Finding the share of Zn replaced by Mg that gives Zn3SiO5 (P4/nmm) the wanted formation energy

Let's find which share of Zn replaced by Mg brings the formation energy of Zn3SiO5 (P4/nmm) to -2.7055 eV/atom, within 0.0500 eV/atom. The calculations use SevenNet-l3i5 in SevenNet 0.13.0. The set of possible runs is limited to 0, 33.3, 66.7, 83.3 and 100 %.

At 66.7 %, the first calculation comes out at -2.4197 eV/atom.

That's over the target, and a single run doesn't show the direction. So we try 0 %, and that gives -1.8008 eV/atom.

A straight line through the last two results hits the target at roughly 98 %. The nearest setting to that is 100 %, which gives -2.7321 eV/atom.

That is within the tolerance, so the search ends here, after three runs.